Which of 14 crystals that contain thallium has a volume per atom of 24.3 Å³, within 0.5 Å³? The volume per atom is calculated one candidate at a time with PBE in CP2K. The table below gives the known mean atomic mass for each candidate.

```
candidate          mean atomic mass (u)
InTlSeS (P4/mmm)                  107.6
Zr2InTlO6 (Amm2)                   59.8
KTlI2 (P-3m1)                     124.3
Tl6WO6 (R-3)                      115.9
ScTlS2 (P6_3/mmc)                  78.4
LuTlO2 (R-3m)                     102.8
Sc3TlB (Pm-3m)                     70.0
TlBiSeO (P4/mmm)                  127.1
YZnTlC2 (P-4m2)                    76.5
GaTlSeS (P4/mmm)                   96.3
LuZnTlC2 (P-4m2)                   93.8
AlTlSeS (P4/mmm)                   85.6
Tl4Br3Cl (Cmmm)                   136.6
Tl3AsS3 (R3m)                     112.0
```

For crystals that contain thallium, a higher mean atomic mass mostly goes with a larger volume per atom. The choice of candidate follows this. A first calculation on LuTlO2 gives 16.7 Å³. The value is below the target, so we pick a higher mean atomic mass. TlBiSeO has 127.1 u and gives 24.6 Å³. This meets the target of 24.3 Å³. The search ends here.